# Search over shear strain between [0001] and [11-20] for a set band gap in BaSrO2 (R-3m)

This brief seeks the shear strain between [0001] and [11-20] that brings the band gap of BaSrO2 (R-3m) to 2.906 eV within 0.004 eV, using LAK in VASP. Each structure had first been relaxed with LDA. Runs can be performed only at 0, +0.75, +1.5 and +2.25 %.

Starting at 0 % gives 2.928 eV. An extreme setting was tried first and gave too high a value. The remaining options all lie on one side, so +1.5 % comes next: 2.879 eV.

From the last two runs, a linear estimate places the target at roughly +0.67 %. The run at +0.75 %, the nearest setting, yields 2.908 eV. This is within the tolerance, so the search ends.